There are 12 crystals of space group Fm-3m to choose from, and the target is a maximum zone-centre phonon frequency without LO shift of 878 cm⁻¹, within 20 cm⁻¹. Each candidate gets its own PBEsol calculation in GPAW. Each candidate's volume per atom has been calculated before, and the values are listed below.

\begin{tabular}{lr}
\hline
candidate & volume per atom (Å³) \\
\hline
K2GaCuCl6 & 22.8 \\
Ag2SeBr6 & 26.9 \\
K2CuBiCl6 & 27.0 \\
Cs2SiF6 & 19.2 \\
ZrTiGe2O6 & 12.4 \\
Cs2SnI6 & 42.9 \\
HfTiPb2O6 & 13.0 \\
Li3Zn & 16.1 \\
TiZn3 & 14.1 \\
K2CuSbCl6 & 26.1 \\
GaFe3 & 11.6 \\
K2CuAsCl6 & 23.9 \\
\hline
\end{tabular}

Guided by earlier results for crystals of space group Fm-3m, the search relies on the finding that those with a larger volume per atom mostly show a lower maximum zone-centre phonon frequency without LO shift.

The first candidate is Cs2SnI6, and its maximum zone-centre phonon frequency without LO shift comes out as 158 cm⁻¹. To bring the value up, a crystal with a smaller volume per atom is chosen: Cs2SiF6, at 19.2 Å³. It gives 712 cm⁻¹. Going by a straight line through the last two results, the target should sit at a volume per atom of about 12.1 Å³. Next comes ZrTiGe2O6 (12.4 Å³), giving 889 cm⁻¹. This crystal fits, and the search ends here.